## Matching a desired maximum zone-centre phonon frequency without LO shift within crystals that contain aluminium

The aim is to find, among 10 crystals that contain aluminium, a crystal whose maximum zone-centre phonon frequency without LO shift is 426 cm⁻¹ within 10 cm⁻¹. Each candidate is calculated in turn with PET-OMAD-S in UPET.

The table below gives the mean nearest-neighbour distance of each candidate. All values come from earlier calculations.

```
candidate   structure  mean nearest-neighbour distance (Å)
Al6AsP5            Pm                                 2.37
Al3In2As4N        R3m                                 2.35
TaAlO4           Cmmm                                 1.94
Al2InBi2As         Cm                                 2.60
AlCuW            Imma                                 2.52
Al2GaAs2N       I-4m2                                 2.21
AlInP2          P-4m2                                 2.42
Al2CdPd       Heusler                                 2.76
HfNbAlC         P-3m1                                 2.37
Al2In           P-3m1                                 2.88
```

For crystals that contain aluminium, earlier results link the mean nearest-neighbour distance to the maximum zone-centre phonon frequency without LO shift. Those with a larger mean nearest-neighbour distance mostly have a lower maximum zone-centre phonon frequency without LO shift. The search makes use of this trend.

The first calculation, for Al2InBi2As, gives 322 cm⁻¹. The value lies below the target. The next choice is AlInP2, with a smaller mean nearest-neighbour distance of 2.42 Å. It gives 408 cm⁻¹. This result is too low, so the next candidate should have a smaller mean nearest-neighbour distance. It is Al6AsP5, with a mean nearest-neighbour distance of 2.37 Å, and gives 432 cm⁻¹. This crystal meets the target within the tolerance. The search is complete.